I looked for the biaxial strain in the (111) plane at which the volume per atom of Li2AuSn (F-43m) hits 17.63 Å³ (tolerance 0.06 Å³), using r2SCAN in VASP. Runs are only available at -2.4, -1.2, 0, +1.2 and +2.4 %.

The first run, at -2.4 %, gives 16.37 Å³. Stretching a crystal usually gives it more volume. With the current value too low, that points to -1.2 %, and the run there gives 16.65 Å³. The last two runs, joined by a straight line, put the target near +3.0 %. The closest available, +2.4 %, gives 17.64 Å³. That is within the tolerance, so the search stops here.